Selecting one of the crystals of space group Fm-3m by maximum zone-centre phonon frequency without LO shift

The aim was to find, among 11 crystals of space group Fm-3m, one whose maximum zone-centre phonon frequency without LO shift is 334.91 cm⁻¹ to within 20.00 cm⁻¹. I used PBE in the unnamed code and calculated one candidate at a time. Earlier calculations give the mean nearest-neighbour distance of all candidates, as listed below.

| candidate | mean nearest-neighbour distance (Å) |
|---|---|
| Cs2SnI6 | 3.2102 |
| Sr2HfFeO6 | 2.0904 |
| KScTi2O6 | 2.0966 |
| Sr2MgBiO6 | 2.2238 |
| KHf2AlO6 | 2.2340 |
| Sc6Al2CN | 2.4108 |
| CaLaBi2O6 | 2.3836 |
| AlFe3 | 2.4856 |
| LiOsGe2O6 | 2.0540 |
| KLaTi2O6 | 2.1271 |
| Lu2Sc6CN | 2.5011 |

For crystals of space group Fm-3m, earlier results indicate that a larger mean nearest-neighbour distance mostly goes with a smaller value of maximum zone-centre phonon frequency without LO shift, and I chose the candidates with this in mind. I started with Sc6Al2CN, which gives 527.05 cm⁻¹. Too high, so I looked for a larger mean nearest-neighbour distance and took Lu2Sc6CN (2.5011 Å). The result is 320.98 cm⁻¹. So this is the crystal that the search was meant to find, reached after two runs.